There are 14 crystals that contain indium to choose from. We want one with a density of 5.1 g/cm³, give or take 0.1 g/cm³. We calculate one candidate at a time with PBE+D3(BJ) in the unnamed plane-wave code. Below is the known mean atomic mass for each candidate.

| candidate | mean atomic mass (u) |
|---|---|
| InSbTe3 (C2/m) | 123.88 |
| In8Te2Se3S3 (P3m1) | 94.18 |
| GaIn2Se3 (P1) | 89.38 |
| InBi3Te3Se3 (R3m) | 136.15 |
| GaInS2 (R3m) | 62.17 |
| Ga2In2TeS3 (R3m) | 74.11 |
| Ga3In3TeSe5 (Cm) | 89.67 |
| In4TeSe2S (Cm) | 97.11 |
| InB5P3N3 (Amm2) | 25.32 |
| InB5N6 (P3m1) | 21.08 |
| GaInS2 (P6_3mc) | 62.17 |
| AlIn3TeSe3 (P3m1) | 91.99 |
| GaInSe2 (P-3m1) | 85.62 |
| In6TeSe2S3 (Cm) | 89.22 |

For crystals that contain indium, earlier results show that the mean atomic mass and the density mostly rise together. So a higher mean atomic mass points to a higher density. I chose candidates with this in mind.

First we calculate In4TeSe2S. It gives 5.4 g/cm³.

That value is too high. We move to a lower mean atomic mass and take In6TeSe2S3, whose mean atomic mass is 89.22 u. The result is 5.1 g/cm³.

This result is within the tolerance, so the search is over. This is the crystal we wanted.